Aim: to find the pressure at which the mean nearest-neighbour distance of AlRu (CsCl type) reaches 2.5799 Å, within 0.0020 Å. Method: PBE calculations in VASP. The protocol allows calculations at 0, 2.5, 5 and 10 GPa and at no intermediate or further settings.

At 0 GPa the first result is 2.6006 Å. The current result is too high. It is known that pressure usually brings the atoms closer together, so the search moves to 5 GPa, where the value is 2.5805 Å. That lies within the tolerance, and no further runs are needed.